Setting the biaxial strain in the (010) plane to reach a chosen strain normal to the plane in GaInSbP (Pmm2)

At which biaxial strain in the (010) plane does the strain normal to the plane of GaInSbP (Pmm2) come to 0.8 %? We accept results within 0.1 %. The calculations use PET-MAD-S 1.6 in UPET. Only the following settings are possible for the runs: -1.6, -0.8, +0.8 and +1.6 %.

The first run is at -0.8 %. It gives 0.5 %.

The result was too low, so the setting had to change. From physics, a crystal that is stretched in a plane usually gets thinner across it. This points to -1.6 %, which gave 1.0 %.

The settings -1.6 % and -0.8 % are neighbours. The target of 0.8 % lies between their results. Neither result is within the tolerance. The closest one is -1.6 %, with 1.0 %. A straight line between the two results reaches the target at about -1.28 %.